## Selecting from crystals of space group C2 by minimum direct gap

Task: among 10 crystals of space group C2, find one whose minimum direct gap is 6.2 eV, within 0.2 eV. The minimum direct gap comes from HSE06 calculations in VASP, done one at a time. The structures were relaxed with a different method, PBE, before these calculations. For each candidate, the mean atomic mass is already available:

\begin{tabular}{lr}
\hline
candidate & mean atomic mass (u) \\
\hline
GeCO4 & 24.77 \\
TiMoBi2O8 & 57.48 \\
LaTa2AlO8 & 54.65 \\
Ga2Cu2Se3S & 66.94 \\
In2Cu2Se3S & 78.21 \\
Zr2GeO6 & 39.01 \\
Cs2BiSbO4 & 82.57 \\
Al2Cu2Se3S & 56.25 \\
YScSi2O7 & 27.46 \\
In2AsP & 83.88 \\
\hline
\end{tabular}

Earlier results for crystals of space group C2 show that those with a higher mean atomic mass mostly have a smaller minimum direct gap. This guides the choice of the next candidate.

1. First comes YScSi2O7, with a minimum direct gap of 6.7 eV.
2. Since the value is too high, Zr2GeO6 is chosen next for its higher mean atomic mass, 39.01 u. It gives 6.2 eV.

That settles it: this is the crystal that was looked for.